## Target ionisation energy: a search through films that contain phosphorus

Target: an ionisation energy of 6.34 eV, within 0.20 eV. Candidates: 10 films that contain phosphorus. Each is calculated in turn with HSE06 in VASP 6.6.1. The crystal structures had been relaxed with PBE before these calculations.

Known values of the band gap from earlier calculations are listed for all candidates.

| candidate | crystal structure | film | band gap (eV) |
|---|---|---|---|
| AlInAsP(11-20) | R3m | 4.1 Å | 2.7 |
| GaInAsP(11-20) | R3m | 4.1 Å | 2.5 |
| AlPO4(001) | P2_1 | 9.0 Å | 5.5 |
| ZnGeP2(110) | I-42d | 9.7 Å | 1.4 |
| K3P(0001) | P6_3/mmc | 5.1 Å | 0.7 |
| P2Te3(010) | Pnma | 3.8 Å | 2.0 |
| K4ZnP2(11-20) | R-3m | 5.7 Å | 1.0 |
| Al3AsP2(11-20) | P3m1 | 9.9 Å | 1.6 |
| Al2PN(11-20) | P3m1 | 3.5 Å | 3.6 |
| BP(110) | zinc blende | 11.3 Å | 1.1 |

Earlier results cover films that contain phosphorus. Within this group, the ionisation energy is mostly higher when the band gap is larger. This trend guides the next choice.

Run 1: ZnGeP2(110). Result: 5.80 eV.

The result falls short. The search moves to a larger band gap. The candidate is P2Te3(010), at 2.0 eV. The result is 5.51 eV.

P2Te3(010) did not bring the result closer. The band gap is only a rough guide. Since the value is too low, GaInAsP(11-20) follows. Its band gap of 2.5 eV is larger. The calculation gives 5.80 eV.

The last two results define a straight line. It reaches the target near a band gap of 3.4 eV. Al2PN(11-20) is the nearest candidate left, at 3.6 eV. It gives 6.35 eV.

The tolerance is met. This crystal is the result of the search.